# A target longitudinal speed of sound among crystals of space group P4/mmm

Here the task is to find, among 11 crystals of space group P4/mmm, a crystal whose longitudinal speed of sound is 5.320 km/s, with a tolerance of 0.100 km/s. Each candidate is calculated separately with PBEsol, running the unnamed code. The following table gives the mean atomic mass of the candidates, which is known beforehand.

```
candidate  mean atomic mass (u)
Co2AgMo                    80.4
Zr2CN                      52.1
InAu2Pd                   153.8
Al2NiRh                    53.9
HfV3N4                     48.4
Pt4SiGe                   146.8
MgZn2Cu                    54.7
Al2PtMo                    86.2
WMoSi2Ge2                  80.2
TiAl5AgMo                  48.3
Ti2AlW                     76.6
```

Earlier results tell me that, for crystals of space group P4/mmm, the longitudinal speed of sound mostly goes down when the mean atomic mass goes up. This guides which candidate I try next.

My first choice is InAu2Pd, with a result of 3.616 km/s. The result is too low. The next candidate should have a lower mean atomic mass, so I take Al2PtMo, with 86.2 u, and obtain 5.341 km/s. This is near enough to 5.320 km/s, and I take this crystal as the one sought.